At which pressure does the lattice parameter a of HfSi3GeSnN8 (Pm) reach 7.8474 Å, within 0.0070 Å? Calculations with PET-MAD-S 1.6 in UPET 0.3.1 are used to answer this question. Within this study, a crystal can be computed at 0, 1.5, 3, 4.5 and 6 GPa only.

Starting at 1.5 GPa gives a value of 7.8839 Å.
It is well established that pressure usually shortens the lattice parameters. As the current result was too high, the setting 3 GPa was the sensible next choice, and it returned 7.8467 Å.
With this result inside the tolerance, the search is complete after two runs.
If the value is interpolated between runs, 7.8474 Å itself corresponds to roughly 2.97 GPa.